### Search among crystals of space group I4mm for a target maximum zone-centre phonon frequency without LO shift

We searched 11 crystals of space group I4mm for one with a maximum zone-centre phonon frequency without LO shift of 324.2 cm⁻¹ (within 20.0 cm⁻¹). Candidates were calculated one after another with PBEsol in the unnamed plane-wave code.

The volume per atom of each candidate was already known from earlier calculations and is listed below.

| candidate | volume per atom (Å³) |
|---|---|
| ZrHfSiN3 | 10.6 |
| Mg2ZrTiO6 | 13.3 |
| BaZn3Ga | 21.1 |
| K2SiI5Br | 36.7 |
| ZrTiPb2O6 | 13.3 |
| InSnBi | 27.6 |
| SrZn3Ga | 19.6 |
| CaZn3Ga | 18.3 |
| SrMg2AlIn | 26.2 |
| ZrTi3Ge2 | 16.7 |
| SrRhGe3 | 19.7 |

For crystals of space group I4mm, earlier results indicated that the maximum zone-centre phonon frequency without LO shift is mostly lower where the volume per atom is larger. The choice was guided by this.

The first candidate was BaZn3Ga, and its maximum zone-centre phonon frequency without LO shift came out as 174.6 cm⁻¹. Since the result was too low, we chose ZrTi3Ge2, with a smaller volume per atom (16.7 Å³). Its result was 317.8 cm⁻¹. The result was within the tolerance, and the search ended with this crystal.